The aim here is to find the isotropic strain that gives TiSi2 (Fddd) a shortest interatomic distance of 2.39 Å, within 0.01 Å. All runs use r2SCAN, in the unnamed plane-wave code. Values can be obtained at -5.29, -2.69, 0 and +4.09 %, but not in between.

The first setting is 0 %. It gives 2.52 Å. The result so far is too high. Since stretching the lattice lengthens the bonds, the next setting is -5.29 %. It gives 2.39 Å. With this, the target is reached. Two runs were needed in total.